## The pressure at which Al2GaInN4 (P-6m2) reaches a given mean nearest-neighbour distance

The question here is what pressure brings the mean nearest-neighbour distance of Al2GaInN4 (P-6m2) to 1.9822 Å, within 0.0010 Å. Runs with PBEsol in VASP are used to find it. The settings covered by the runs are 0, 2, 4, 6 and 8 GPa. No other settings can be checked with this data.

Starting at 0 GPa, the calculation gives 1.9943 Å. So far the value is too high. It is known that pressure usually brings the atoms closer together. This points to 4 GPa as the next setting, and the run there gives 1.9841 Å. The last step went the right way but not far enough, so the next run is at 8 GPa, further on. It gives 1.9742 Å. Since the results at 4 GPa and 8 GPa lie on either side of the target, a run is made at 6 GPa in between. The result is 1.9791 Å. The results for 4 GPa and 6 GPa bracket the target of 1.9822 Å. These are neighbouring settings, and neither gives a result inside the tolerance. The best available is 4 GPa, which gives 1.9841 Å. Drawing a straight line between the two results, the target would be reached at about 4.8 GPa.

The following table gives each of these runs in turn, in the same order as they were carried out.

\begin{tabular}{lr}
\hline
pressure (GPa) & mean nearest-neighbour distance (Å) \\
\hline
0 & 1.9943 \\
4 & 1.9841 \\
8 & 1.9742 \\
6 & 1.9791 \\
\hline
\end{tabular}